I looked for the share of Co replaced by Rh that brings the basal-plane Drude plasma energy of AlCo (CsCl type) to 4.17 eV, within 0.04 eV, using PBE in VASP and trying one setting after another. Runs are possible only at 0, 33.3, 66.7 and 100 %, so that is the set of settings to choose from.

My starting point was 66.7 %, and the result there was 4.47 eV. Since the result was too high and one point alone gives no direction, I added a run at 100 %, which came out at 4.85 eV. The last two runs, joined by a straight line, point to about 40 %. I ran the nearest setting available, 33.3 %, which came out at 4.17 eV. Since this lies within the tolerance, the search was complete after three runs.